For La2CuO4 (I4/mmm), the biaxial strain in the (100) plane giving a density of 6.43 g/cm³ (within 0.01 g/cm³) is determined by MACE-MPA-0 calculations in MACE 0.3.16. The available settings are limited to -0.8, 0, +0.8 and +1.6 %.

We start at 0 % and obtain 6.55 g/cm³. Because stretching a crystal usually lowers its density, a value that is too high points to the next setting, +1.6 %. It gives 6.43 g/cm³. This is within tolerance of the target, 6.43 g/cm³, and the search ends after two runs.